Out of 16 crystals that contain sulfur, I want one whose Young's modulus comes to 42 GPa within 1 GPa. The calculations use PET-OMat-S+D3(BJ) in UPET 0.3.1, and I do them for one candidate at a time. The candidates and their formation energies, taken from earlier calculations, are listed below.

```
candidate,structure,formation energy (eV/atom)
Cd4TeS3,P-4m2,-0.5796
Be3HgSeS3,P3m1,-0.7194
ZrSnSe2S2,P-3m1,-0.9427
Sn2Se3S,Pc,-0.4160
Ga4TeSe2S,P2/m,-0.5104
TiSn3SeS7,P3m1,-0.7111
Al2GaIn3Se3S3,Cm,-0.6093
YAgTeS,Pmm2,-1.1156
TaIrS4,Pmn2_1,-0.8944
Zr4HfPtS12,C2/m,-1.4272
HfSn2Se5S,Cm,-0.6873
Bi3Te2S,P-3m1,-0.2217
Bi2TeSeS,R3m,-0.3818
CdS,wurtzite,-0.6850
ZnSnS3,R-3,-0.5781
Al6Ga2Te2Se3S3,P3m1,-0.5799
```

Earlier results for crystals that contain sulfur show that those with a higher formation energy mostly have a lower Young's modulus. This relation guides the choice among the candidates.

Starting with Sn2Se3S, I obtain a Young's modulus of 49 GPa. That is too high, so the next candidate should have a higher formation energy. I chose Bi3Te2S, whose formation energy is -0.2217 eV/atom. It gives 41 GPa. This is the crystal I was looking for, so the search ends here.